# Selecting from crystals that contain tin by band gap

The question here is which of 10 crystals that contain tin has a band gap of 2.96 eV, within 0.20 eV. The band gap is calculated one candidate at a time with mBJ in VASP. The geometries were taken from an earlier relaxation with r2SCAN.

Known values of the mean atomic mass for the candidates are collected in this table.

| candidate | structure | mean atomic mass (u) |
|---|---|---|
| Si10GeSn5 | P2 | 59 |
| Sn2SeS3 | R-3m | 69 |
| Ca3Sn2O7 | Cmcm | 39 |
| NaSn2BiO6 | P4mm | 57 |
| Si3SnO8 | C2/m | 28 |
| SnS2 | I-42d | 61 |
| SnTe2O6 | Pa-3 | 52 |
| CaSn2PbO6 | Fm-3m | 58 |
| Sr3Sn2O7 | Cmcm | 51 |
| SnH5CI3N2 | Amm2 | 45 |

Earlier results for crystals that contain tin show that those with a higher mean atomic mass mostly have a smaller band gap. This guides the choice of the next candidate.

Starting with SnTe2O6, we obtain a band gap of 4.96 eV. This is too high, so a crystal with a higher mean atomic mass is next: Sn2SeS3, whose mean atomic mass is 69 u. It gives 1.55 eV. From a linear estimate through the last two results, the target lies near a mean atomic mass of 62 u. The closest remaining candidate is SnS2, at 61 u, which gives 2.86 eV. It matches the target of 2.96 eV within the tolerance, and the search stops after three runs.